At which biaxial strain in the (001) plane does GeSn (Cm) have a density of 6.388 g/cm³? A deviation of up to 0.006 g/cm³ is accepted. The search uses PBE calculations run in SIESTA 5.4.2. Calculations can be performed at -1, -0.5, 0, +0.5 and +1 % and at no other setting.

At 0 %, the first run gives 6.451 g/cm³. The last result was too high. It follows from physics that stretching a crystal usually lowers its density. The search accordingly proceeds to +1 %. The run gives 6.386 g/cm³. The condition is fulfilled. No further runs are needed.